# Dependence of the mean nearest-neighbour distance of Al7GaAs8 (P-4m2) on biaxial strain in the (001) plane

For Al7GaAs8 (P-4m2), the biaxial strain in the (001) plane is sought at which the mean nearest-neighbour distance comes to 2.4568 Å, with a tolerance of 0.0010 Å. The runs are r2SCAN calculations performed in VASP 6.6.1. Runs can be performed at 0, +1, +2 and +3 % and at no other settings.

The initial run is made at +1 % and yields 2.4650 Å. The current value is too high. It is known that stretching a crystal usually moves its atoms apart. The search therefore moves to 0 %, which yields 2.4565 Å. Since this is within the tolerance, the search terminates here, having required two runs.